# Locating the biaxial strain in the (0001) plane at which Ga5InN6 (P3m1) attains a given volume per atom

For Ga5InN6 (P3m1), the biaxial strain in the (0001) plane is sought at which the volume per atom equals 12.344 Å³ to within 0.020 Å³. The calculations employ PBE and were run in the unnamed code. Calculations can be carried out only at the following settings: -1, -0.5, 0, +0.5 and +1 %.

The initial run was made at 0 % and produced 12.442 Å³. The value obtained so far is too high. Since stretching a crystal usually gives it more volume, the next run was made at -0.5 %, which gives 12.345 Å³. The search is therefore complete, having required two runs in total.